**What pressure gives Si2Ge (Imma) the change in volume per atom we are after**

You wanted to know what pressure brings the change in volume per atom of Si2Ge (Imma) to -3.00 %, give or take 0.20 %. I ran LDA calculations in CP2K to find out. I should mention that I'm limited to 1.5, 3, 4.5 and 6 GPa, and runs at any other setting aren't possible.

To begin with I did a run at 4.5 GPa and got -4.47 %. That is below the target. To see which way the value moves, a second run was needed, and at 1.5 GPa it gave -1.61 %.

Drawing a straight line through the last two results gives about 3.0 GPa for the target. The closest setting I could use was 3 GPa, and there the result was -3.09 %. That falls within the tolerance, so no further runs were needed.